The task is to find, among 12 crystals that contain selenium, a crystal whose density of states near the Fermi level is 0.540 states/eV per atom within 0.020 states/eV per atom. We use rev-vdW-DF2 in Quantum ESPRESSO 7.5 and calculate one candidate after the other. Earlier calculations give the mean nearest-neighbour distance of each candidate, listed in the table below.

```
candidate          mean nearest-neighbour distance (Å)
ReWTe3Se (P3m1)                                 2.6655
TiTeSe (P3m1)                                   2.6222
Se2C (CdI2 type)                                2.2600
PtSbSe3 (C2/m)                                  2.6418
NbReSe2S2 (P-6m2)                               2.4970
ScGe2BiSe5 (P3m1)                               2.6920
HfWSe4 (Cm)                                     2.5832
Ti2TeSe2S (P3m1)                                2.5615
GaSbTe2Se (R3m)                                 2.8680
Cu2SnPbSe5 (P3m1)                               2.6427
NbSnSe3S (P3m1)                                 2.6411
Co2SeSO (P-6m2)                                 2.1741
```

Among crystals that contain selenium, earlier results show the density of states near the Fermi level mostly falling as the mean nearest-neighbour distance rises: a larger mean nearest-neighbour distance usually means a lower density of states near the Fermi level. This guides the search.

The first candidate is Se2C, and its density of states near the Fermi level comes out as 0.612 states/eV per atom. The result is above the target. We therefore pick a crystal with a larger mean nearest-neighbour distance, NbReSe2S2 (2.4970 Å), and get 0.734 states/eV per atom. The result for NbReSe2S2 is further off, although the rule of thumb said otherwise. This shows that the mean nearest-neighbour distance does not tell the whole story. We go on. Since we are above the target, we move to a larger mean nearest-neighbour distance and try ScGe2BiSe5, with a mean nearest-neighbour distance of 2.6920 Å. This gives 0.220 states/eV per atom. A linear estimate gives a mean nearest-neighbour distance of about 2.5706 Å for the target. The nearest remaining candidate is Ti2TeSe2S (2.5615 Å), which gives 0.570 states/eV per atom. From a linear estimate based on the last two runs, the target should lie at a mean nearest-neighbour distance near 2.5727 Å. The closest candidate left is HfWSe4, with 2.5832 Å. Its result is 0.539 states/eV per atom. This is within the tolerance, so this crystal is the one we were looking for.